The number of layers that gives HgSnSe2 (Cm) a chosen electron affinity

At which number of layers does the electron affinity of HgSnSe2 (Cm) come to 4.610 eV, within 0.040 eV? Calculations with HSE06@PBE in GPAW answer this. A separate method, PBE+D3(BJ), supplies the relaxed crystal structures used here. Only the settings 1, 2, 3 and 4 layers are available for this search.

Starting at 4 layers, the calculation gives 4.731 eV.

The first result, from a setting at the end of the range, lies above the target. The remaining settings all lie on one side, and the search picks 3 layers from them. This run returns 4.608 eV.

The run at 3 layers meets the target of 4.610 eV with 4.608 eV, after two runs in all.